Among 12 films with (001) faces, one with an ionisation energy of 6.144 eV, within 0.100 eV, is sought. Candidates are calculated one at a time with LDA in SIESTA. The structures used here had earlier been relaxed with PBEsol.

Each candidate's band gap is known from earlier calculations and appears in the following table.

```
candidate     crystal structure    film  band gap (eV)
ZrTiO4(001)                P2/c  10.2 Å          2.216
MgSiO3(001)                C2/m  22.1 Å          2.720
YNbO4(001)                 P2/c  10.5 Å          3.487
HfTiO4(001)                P2_1  10.1 Å          2.593
TiGeO4(001)              I4_1/a  10.2 Å          2.453
WPbS4(001)               I4_1/a  11.6 Å          0.787
Al4SiO8(001)               C2/m   7.4 Å          2.313
TaInO4(001)                P2/c  10.3 Å          2.592
Ag2CO3(001)              P2_1/m   9.8 Å          1.141
HfGeO4(001)              I4_1/a   7.8 Å          3.610
AlPO4(001)                 P2_1  13.4 Å          4.575
Ba2PbO4(001)             I4/mmm  13.3 Å          1.591
```

Among films with (001) faces, a larger band gap mostly goes with a higher ionisation energy, according to earlier results. The choice of candidate follows this.

1. The first candidate is Al4SiO8(001), and its ionisation energy comes out as 6.954 eV.
2. Since the value is too high, Ba2PbO4(001) follows, with its smaller band gap of 1.591 eV. The result is 3.850 eV.
3. Linear estimate from the last two results: a band gap of about 2.125 eV. The closest remaining candidate is ZrTiO4(001), at 2.216 eV, giving 6.163 eV.

This crystal is the one that was looked for, so the search ends here.